Among 14 crystals that contain nitrogen, a crystal with a mean nearest-neighbour distance of 1.765 Å (tolerance 0.030 Å) is sought. Candidates are calculated one after the other with PBE using VASP.

Known values of the mean atomic mass are given for all candidates in the following table.

```
candidate,structure,mean atomic mass (u)
YSc2AlGa2N6,Pmm2,35.77
ZrGeN2,R-3m,47.97
In3P2N,P3m1,70.07
Ti3AlN,Pm-3m,36.92
NaCNO,R3m,16.25
AlBN2,P3m1,16.45
Al5BN6,R3,19.15
TaN,P6_3/mmc,97.48
CoPd3N,P4/mmm,78.44
LiZnN,P4_2/mmc,28.78
Zr2N2O,P1,45.29
ZrNb3N4,R-3m,53.25
Zr3Si3N8,Imm2,33.57
Li2PbSbN,P4/mmm,71.37
```

For crystals that contain nitrogen, a larger mean nearest-neighbour distance has mostly been found together with a higher mean atomic mass in earlier results, and candidates are chosen on this basis. The first candidate is ZrNb3N4, and its mean nearest-neighbour distance comes out as 2.221 Å. The value exceeds the target. Next, NaCNO is chosen for its lower mean atomic mass (16.25 u), and 1.522 Å is obtained. By a straight line through the last two points, the target lies near a mean atomic mass of 29.11 u. LiZnN, with 28.78 u, comes closest and gives 2.146 Å. A straight line through the last two results puts the target at a mean atomic mass of about 21.13 u. Of the candidates left, Al5BN6 comes nearest, at 19.15 u. It gives 1.770 Å. This crystal is accordingly taken as the one that was looked for, and no further crystals are examined.